### A target maximum atomic spin moment in crystals that contain iron

Out of 12 crystals that contain iron, we want the one with a maximum atomic spin moment of 0.8 μB, give or take 0.1 μB. Each candidate gets its own LDA run in GPAW 26.7.0. Before these runs, the structures had already been relaxed, using rev-vdW-DF2.

Earlier calculations gave the density of states near the Fermi level for every candidate. The table lists them.

| candidate | DOS within 0.2 eV of the Fermi level (states/eV per atom) |
|---|---|
| FeBr2 (P-3m1) | 1.0 |
| FeCuO4 (Amm2) | 0.8 |
| InFeTeSe (P3m1) | 0.8 |
| CdFeO2 (P4/mmm) | 0.6 |
| FeCl2 (CdI2 type) | 0.8 |
| FeCuTeSe (Pmm2) | 0.8 |
| MnFeP2S6 (C2) | 0.9 |
| Fe2PCl (P4mm) | 0.7 |
| NbFeTe4 (P2/m) | 0.6 |
| MnFeTeSe (Pmm2) | 0.7 |
| FeI2 (P-3m1) | 1.3 |
| NbFeSe4 (P2/m) | 0.5 |

Earlier results on crystals that contain iron tell us something. Densities of states near the Fermi level and maximum atomic spin moments mostly rise together there. A higher density of states near the Fermi level points to a larger maximum atomic spin moment. That guides the search. Start with FeI2. It comes out at 3.2 μB. The value is too high, so we move to a lower density of states near the Fermi level. We take InFeTeSe (0.8 states/eV per atom) and get 2.2 μB. Too high. So next we want a lower density of states near the Fermi level. That's NbFeSe4, at 0.5 states/eV per atom. It gives 0.8 μB. That is close enough to 0.8 μB. We are done after three runs.